## Which of the crystals of three elements has the wanted Young's modulus

Here the question is which of 15 crystals of three elements gives a Young's modulus of 69.3 GPa. A deviation of 10.0 GPa is allowed. The Young's modulus is calculated candidate by candidate, using PET-OMat-S in UPET.

The volume per atom of every candidate is known from earlier calculations. Here they are.

```
candidate,structure,volume per atom (Å³)
In7As2P5,Imm2,27.32
TaIr3O8,Cmmm,11.31
V4CN3,Pm-3m,8.84
MoSiC2,R3m,11.63
VNiAg,Imm2,13.78
AlGa4As5,Cm,23.76
TaV3O8,Cmmm,10.89
Si4PbC5,I-4m2,11.84
CuPtIr,P3m1,14.13
Cd4TeSe3,P-43m,31.46
NaAgSe,Pnma,21.98
ZnGeSb2,I-42d,29.62
Cu2AuSn,P4/mmm,16.16
Al4AsP3,Pm,21.50
MnCu7Sb4,Amm2,16.62
```

The choice is guided by earlier results. In crystals of three elements, the volume per atom and the Young's modulus mostly move in opposite directions. A larger volume per atom points to a lower Young's modulus.

Start with Si4PbC5. The calculation gives 337.4 GPa.

This lies above the target. A larger volume per atom should help. ZnGeSb2 is taken next, with a volume per atom of 29.62 Å³. The result is 53.9 GPa.

A linear estimate points to a volume per atom of roughly 28.65 Å³. Of the remaining crystals, In7As2P5 is closest, with 27.32 Å³. The calculation gives 74.7 GPa.

The search ends here. This crystal is the one sought.